### The mean nearest-neighbour distance of crystals of three elements: looking for a target value

Out of 11 crystals of three elements, I looked for one with a mean nearest-neighbour distance of 2.30 Å, within 0.03 Å. Each candidate was calculated in turn using HSE06 in VASP 6.6.1. Below is a table of the candidates with their mean atomic mass, which is already known.

```
candidate  structure  mean atomic mass (u)
Li6I3N         P-3m1                    44
ZrSeO         P4/nmm                    62
GaHO2           R-3m                    26
ZrTeO         P4/nmm                    78
Li2AlPd        F-43m                    37
Ba2HfSe4      I4/mmm                   110
Li2GeTe3        Imm2                    78
LaCuO2          R-3m                    59
KGaS2          I-42d                    43
MgPbP2         I-42d                    73
TiSiO4         I-4m2                    23
```

The choice of candidates was guided by earlier results for crystals of three elements, in which a higher mean atomic mass is mostly accompanied by a larger mean nearest-neighbour distance.

1. I began with ZrTeO, which gives 2.47 Å.
2. As this is too high, a crystal with a lower mean atomic mass was needed, and ZrSeO, at 62 u, gives 2.42 Å.
3. The last two results give a linear estimate of about 24 u for the mean atomic mass. Among those left, TiSiO4 comes nearest at 23 u, and its result is 1.79 Å.
4. A linear estimate based on the last two results suggests a mean atomic mass of about 55 u. Of the remaining crystals, LaCuO2 (59 u) lies nearest to this, and its result is 1.97 Å.

The search therefore ended without a match. On the basis of the results so far and the rule guiding the search, the crystal being sought should have a mean atomic mass between 59 u and 62 u, yet none of the untried candidates falls within that range. The closest result was that of ZrSeO, at 2.42 Å.